# Setting the density of PbSe (rock salt) by strain along [001] under uniaxial stress

The target is a density of 8.44 g/cm³ for PbSe (rock salt), within 0.02 g/cm³. I varied the strain along [001] under uniaxial stress and calculated each setting with LDA in GPAW. The runs are limited to 0, +1.5, +3 and +4.5 %.

The first run, at 0 %, gives 8.66 g/cm³. Right now the value is too high. Since stretching a crystal usually lowers its density, I moved to +1.5 %. The value there is 8.55 g/cm³. The linear estimate from the last two runs is about +3.0 %. I used +3 %, the closest setting, and got 8.45 g/cm³. That is within the tolerance, so the search stops here.

Here are all the runs, in the order I made them.

```
strain (%)  density (g/cm³)
0                      8.66
1.5                    8.55
3                      8.45
```